To find a crystal with an ionisation energy of 5.22 eV, within 0.05 eV, among 11 films that contain phosphorus, the candidates are calculated successively with HSE06@PBE in GPAW 26.7.0. The crystal structures had been relaxed beforehand with PBEsol.

Previous calculations supply the following values of the band gap for the candidates.

```json
[
  {"candidate": "Pb2P2S7(001)", "crystal structure": "C2", "film": "21.8 Å", "band gap (eV)": 2.79},
  {"candidate": "GaBP2(11-20)", "crystal structure": "P3m1", "film": "3.5 Å", "band gap (eV)": 1.98},
  {"candidate": "Sr2InPO6(110)", "crystal structure": "Fm-3m", "film": "8.2 Å", "band gap (eV)": 1.73},
  {"candidate": "AlBPN(11-20)", "crystal structure": "R3m", "film": "7.9 Å", "band gap (eV)": 1.76},
  {"candidate": "Al2Ga2P2NCl3(100)", "crystal structure": "–", "film": "10 Å, N at the surface", "band gap (eV)": 3.03},
  {"candidate": "Ga2InAs2P(100)", "crystal structure": "Imm2", "film": "4.0 Å", "band gap (eV)": 2.15},
  {"candidate": "Ga3As2P(100)", "crystal structure": "Pmn2_1", "film": "4.0 Å", "band gap (eV)": 2.33},
  {"candidate": "AlIn2SbP2(100)", "crystal structure": "Imm2", "film": "10.5 Å", "band gap (eV)": 1.28},
  {"candidate": "Al3AsP2(010)", "crystal structure": "Imm2", "film": "11.7 Å", "band gap (eV)": 1.73},
  {"candidate": "Mg3P2(11-20)", "crystal structure": "P-3m1", "film": "6.2 Å", "band gap (eV)": 1.33},
  {"candidate": "Ga4SbAsP2(010)", "crystal structure": "Cm", "film": "8.0 Å", "band gap (eV)": 1.57}
]
```

Earlier results for films that contain phosphorus show that those with a larger band gap mostly have a higher ionisation energy, and this guides the choice of candidates. The search begins with Pb2P2S7(001), whose ionisation energy is calculated to be 6.30 eV. This result is too high, so a crystal with a smaller band gap is taken next: Sr2InPO6(110), with a band gap of 1.73 eV. It gives 6.41 eV. With Sr2InPO6(110), the result moves away from the target, in contrast to what the rule of thumb suggests. Since the band gap is clearly not decisive by itself, the search is continued. Since the value exceeds the target, the next candidate should have a smaller band gap. The choice falls on AlIn2SbP2(100) (1.28 eV), which gives 5.25 eV. This crystal thus satisfies the criterion, and the search ends here.